## Screening crystals that contain niobium for a target elastic constant C11

The question is which of 12 crystals that contain niobium has an elastic constant C11 of 488 GPa, within 10 GPa. I calculate the elastic constant C11 with PET-OMat-S in UPET, one candidate at a time.

For each candidate, the mean nearest-neighbour distance is known from earlier calculations:

```
candidate          mean nearest-neighbour distance (Å)
ZrNb3C2N2 (P3m1)                                 2.239
TiNbN (P3m1)                                     2.129
TiNbRu2 (P4/mmm)                                 2.682
Ta2NbP3 (P-6)                                    2.437
ZrNbC2 (P-6m2)                                   2.316
NbAl2Mo3N6 (P3m1)                                2.095
Ta3NbMo4 (P4/mmm)                                2.798
TaNbSe8 (P422)                                   2.614
HfTaNbN3 (I4mm)                                  2.182
NbV (CsCl type)                                  2.747
Nb2SnC (P6_3/mmc)                                2.410
Nb2Co3Ru3 (P-4m2)                                2.651
```

Earlier results for crystals that contain niobium show that those with a larger mean nearest-neighbour distance mostly have a lower elastic constant C11. This relation guides the choice among the candidates.

First run: Ta3NbMo4, giving 292 GPa. That is too low, so the next candidate should have a smaller mean nearest-neighbour distance. I chose Ta2NbP3, whose mean nearest-neighbour distance is 2.437 Å. It gives 180 GPa. The result for Ta2NbP3 moved away from the target, against the rule of thumb, so mean nearest-neighbour distance is not the only factor. I continue the search. Since the result is below the target, I picked a crystal with a smaller mean nearest-neighbour distance: NbAl2Mo3N6, at 2.095 Å. It gives 481 GPa. That matches the target of 488 GPa, and the search ends after three runs.